The aim is to find, among 11 crystals of space group I-42d that contain sulfur, one with a lattice parameter c of 12.0636 Å within 0.1000 Å. Candidates are calculated one after the other with PET-MAD-S 1.6 in UPET.

The table below gives the known mean atomic mass of every candidate.

| candidate | mean atomic mass (u) |
|---|---|
| Hg2TeS | 140 |
| LiGaS2 | 35 |
| AlAgS2 | 50 |
| SiS2 | 31 |
| GeS2 | 46 |
| CaLa2S4 | 64 |
| AgGaS2 | 60 |
| CuBS2 | 35 |
| SnS2 | 61 |
| NaInS2 | 50 |
| AlAuS2 | 72 |

The choice is guided by earlier results for crystals of space group I-42d that contain sulfur, in which a higher mean atomic mass mostly coincides with a larger lattice parameter c.

For the first candidate, CuBS2, the lattice parameter c comes out as 9.0358 Å.

Being below the target, this calls for a higher mean atomic mass. AlAuS2, at 72 u, gives 10.4749 Å.

The result falls short of the target. The next candidate therefore has a higher mean atomic mass: Hg2TeS (140 u), which gives 12.4578 Å.

After three runs, the search was closed without finding the sought crystal. The results indicate that a match requires mean atomic mass from 72 u to 140 u. None of the candidates not yet computed lies within these bounds. The best result was 12.4578 Å, obtained for Hg2TeS.